For Zn5Te2Se2S (Imm2), the volume per atom should reach 23.61 Å³, within 0.01 Å³. The task is to find the strain along [100] under uniaxial stress at which this happens. Each run is a PBEsol calculation in VASP 6.6.1. Results can be computed for -2.4, -1.6, -0.8 and 0 %, but not for any other setting.

A first run is made at −0.8 %. It gives 23.77 Å³. So far the result is too high. Since stretching a crystal usually gives it more volume, the next setting should be −2.4 %. The run with −2.4 % gives 23.61 Å³. The target of 23.61 Å³ is met within the tolerance. The search took two runs.